The question considered is which strain along [100] under uniaxial stress brings the volume per atom of SiO2 (C222_1) to 15.6 Å³, with a tolerance of 0.1 Å³. It is answered by MACE-MPA-0 calculations in MACE 0.3.16. The search is restricted to the computed settings, namely -2.4, -1.2, 0, +1.2 and +2.4 %.

A first calculation at 0 % gives 15.8 Å³.

As stretching a crystal usually gives it more volume, and the value obtained so far was too high, the search continued with -1.2 %. The result was 15.6 Å³. With this result the target of 15.6 Å³ is met within the tolerance, and the search ends.